The aim is to find the biaxial strain in the (010) plane at which Ga3InO6 (Cm) has a band gap of 1.67 eV, to within 0.02 eV. The runs use PBE in Quantum ESPRESSO 7.5. Keep in mind that runs are restricted to 0, +1.5, +3 and +4.5 %.

We start at +1.5 % and get 1.52 eV. That falls short of the target. A second run at +4.5 % should show the direction, and it gives 1.22 eV. Drawing a straight line through the last two results gives roughly 0.0 %. The nearest setting we can use is 0 %, and it gives 1.66 eV. This meets the target, and we stop.